The question addressed was which of 15 crystals of space group R-3c that contain oxygen attains a volume per atom of 15.7 Å³, within 0.2 Å³. The volume per atom was calculated successively for single candidates, using PBE+U with VASP 6.6.1. For all candidates, the mean atomic mass was known beforehand. The values are given below.

```
candidate  mean atomic mass (u)
Ba3MnZnO6                    57
Ba3ScCoO6                    56
Sr3VAgO6                     47
Ca3MnNiO6                    30
CdCo3O4                      44
Ba3MnIrO6                    69
Sr3NiIrO6                    55
Ba3NiRhO6                    61
Ca3LuNiO6                    41
VBO3                         22
Ba3MnHgO6                    69
Ca3TbNiO6                    39
Eu3Mo2O9                     57
CaCr2B2O7                    23
BaHfCo2O6                    53
```

Earlier results for crystals of space group R-3c that contain oxygen show that those with a higher mean atomic mass mostly have a larger volume per atom. This is used to guide the choice of candidates.

For CdCo3O4, calculated first, the result was 11.6 Å³. The value falls short of the target. Accordingly, Ba3MnIrO6, whose mean atomic mass is higher at 69 u, was calculated next and yielded 15.9 Å³. This crystal is therefore the one that was sought, and the search is ended.